Here, 11 crystals of space group I4/mmm are candidates. One of them should have an effective hole mass of 1.132 mₑ, within 0.090 mₑ. The candidates are calculated one by one with r2SCAN, using VASP. The minimum direct gap of each candidate is known from earlier calculations. The values are listed below.

| candidate | minimum direct gap (eV) |
|---|---|
| Li2GeN2 | 2.59 |
| MgPb2Te2Se | 1.41 |
| Sr3Ga2O6 | 2.48 |
| Cs2SiCl2F4 | 6.21 |
| CsAgO | 1.83 |
| Cs2Pb2BrCl5 | 2.30 |
| Mg6ZnO7 | 4.58 |
| In2Pb3O6 | 1.62 |
| SrO2 | 3.49 |
| Sr4Sb2O | 1.46 |
| YAl4N5 | 1.17 |

The choice is guided by earlier results for crystals of space group I4/mmm. In these, a larger minimum direct gap mostly went with a larger effective hole mass.

A first calculation is made for MgPb2Te2Se. It gives 0.156 mₑ. Too low a value is found. Next comes SrO2, whose minimum direct gap is larger, at 3.49 eV. The result is 2.428 mₑ. By a linear estimate, a minimum direct gap of about 2.30 eV is needed. The closest remaining candidate is Cs2Pb2BrCl5 (2.30 eV). The result is 0.211 mₑ. From a straight line through the last two results, about 2.79 eV is expected for the minimum direct gap. Li2GeN2 is nearest among those left, with 2.59 eV. It gives 1.121 mₑ. The crystal sought has therefore been found.